We are looking for a crystal among 9 crystals of space group Amm2 that contain phosphorus with a formation energy of -0.3894 eV/atom, give or take 0.0200 eV/atom. Each candidate is calculated in turn with PBEsol in CP2K. Earlier calculations give the volume per atom for each candidate:

\begin{tabular}{lr}
\hline
candidate & volume per atom (Å³) \\
\hline
Ta2Au2P3Cl3 & 18.6 \\
Al2Ga2Sb3P & 27.3 \\
Li2Ta2P3Cl3 & 18.0 \\
TaVP2O10 & 13.1 \\
AlGa2InP4 & 21.7 \\
Ga4Sb3P & 27.0 \\
Na2Ta2P3Cl3 & 20.2 \\
Al2B2PN3 & 10.0 \\
Al2In2SbP3 & 25.3 \\
\hline
\end{tabular}

In earlier results for crystals of space group Amm2 that contain phosphorus, the crystals with a higher formation energy were mostly the ones with a larger volume per atom, so we use the volume per atom to guide the search. The first candidate is Na2Ta2P3Cl3, and its formation energy comes out as -0.5767 eV/atom. Too low, so the next candidate should have a larger volume per atom. We take AlGa2InP4 (21.7 Å³) and get -0.3861 eV/atom. This is close enough to the target of -0.3894 eV/atom, so the search ends with this crystal after two runs.